### Screening of crystals that contain sulfur for a target Debye temperature

Among 10 crystals that contain sulfur, a crystal with a Debye temperature of 333.72 K, within 8.00 K, is sought. Candidates are calculated one after the other with SevenNet-0+D3(BJ) in SevenNet 0.13.0. Values of mean nearest-neighbour distance from earlier calculations are given below for each candidate.

| candidate | mean nearest-neighbour distance (Å) |
|---|---|
| CuBSeS (P-4) | 2.06 |
| RbKS (P4/nmm) | 3.17 |
| Li8Ge2SO7 (Pm) | 1.87 |
| K3NaS2O8 (P-3m1) | 1.81 |
| Sc2ZnSe2S2 (Cmm2) | 2.42 |
| Ba2Hf2S3O3 (Fmmm) | 2.42 |
| BaHfS3 (cubic perovskite) | 2.69 |
| BaHfSO2 (P4/mmm) | 2.37 |
| MgCdS2 (R3m) | 2.46 |
| AlGaIn2S6 (P-6m2) | 2.43 |

The selection is guided by a trend seen in earlier results for crystals that contain sulfur: where the mean nearest-neighbour distance is larger, the Debye temperature is mostly lower. A first calculation was made for K3NaS2O8, giving 377.31 K. The last result lies above the target, which points to a crystal with a larger mean nearest-neighbour distance. Li8Ge2SO7, at 1.87 Å, produces 527.96 K. Contrary to the rule of thumb, Li8Ge2SO7 gave a value further from the target, which shows that the mean nearest-neighbour distance does not decide the matter alone. The search was then continued. Since the result was too high, BaHfS3 was chosen next for its larger mean nearest-neighbour distance of 2.69 Å. A value of 284.64 K was obtained. From a straight line through the last two points, the target is expected at a mean nearest-neighbour distance of about 2.52 Å. The run was made for MgCdS2, whose mean nearest-neighbour distance of 2.46 Å is closest, giving 262.24 K. With MgCdS2, the result moved in the wrong direction, contrary to the rule of thumb. The mean nearest-neighbour distance alone is evidently not decisive, and the search was carried on. Since the result was too low, CuBSeS was chosen next for its smaller mean nearest-neighbour distance of 2.06 Å. A value of 335.77 K was obtained. This is the crystal that was looked for, and no further candidates are examined. In total, five runs were required.